**Search for the biaxial strain in the (001) plane at which ThGe2 (I4_1/amd) reaches a target mean nearest-neighbour distance**

At which biaxial strain in the (001) plane does the mean nearest-neighbour distance of ThGe2 (I4_1/amd) reach 2.700 Å, within 0.002 Å? Calculations with r2SCAN in VASP 6.6.1 answer this. The available settings are limited to -2.25, -1.5, -0.75 and 0 %.

At 0 % the result is 2.733 Å.

So far the result is too high, and because stretching a crystal usually moves its atoms apart, the search moves to −1.5 %: 2.712 Å.

A straight line through the last two runs reaches the target at about −2.36 %. The nearest available setting, −2.25 %, gives 2.701 Å.

This is within the tolerance. The search is complete after three runs.

For reference, the complete sequence of runs is tabulated below.

| strain (%) | mean nearest-neighbour distance (Å) |
|---|---|
| 0 | 2.733 |
| −1.5 | 2.712 |
| −2.25 | 2.701 |